At which biaxial strain in the (0001) plane does the volume per atom of AlGaPN (P3m1) reach 15.008 Å³, within 0.030 Å³? This is determined by calculations with PBE in CP2K. No settings other than -3, -2, -1 and 0 % were considered in the calculations.

A first run is made at 0 %. It gives 15.445 Å³. The next run used −1 %, which gave 15.226 Å³. This setting was chosen on the side indicated by physics, since stretching a crystal usually gives it more volume and the preceding value was too high. A straight line through the last two runs reaches the target at about −2.0 %. The nearest available setting is −2 %, which gives 15.026 Å³. The target 15.008 Å³ is thereby reached within the tolerance, and no further runs were made.